# What pressure brings CaSi (Cmcm) to the wanted change in volume per atom

Problem: find the pressure for which the change in volume per atom of CaSi (Cmcm) is -7.4 %, within 0.5 %. Method: calculations with PBE, carried out in GPAW 26.7.0. The available settings are 2, 4, 6 and 8 GPa, and no other values can be run.

Starting at 2 GPa, we obtain -3.4 %. Next comes 4 GPa, which gives -6.3 %. It is chosen because the first run, made at the extreme setting, gave a value that was too high, so only settings on the opposite side are left to try. The direction was right, the step too short. A run at 6 GPa, further in the same direction, gives -8.9 %. The search ends without a match. The results for 4 GPa and 6 GPa, which sit next to each other among the available settings, lie on either side of -7.4 %, and neither is within the tolerance. The best of them is 4 GPa with -6.3 %. A straight line between them meets the target near 4.8 GPa.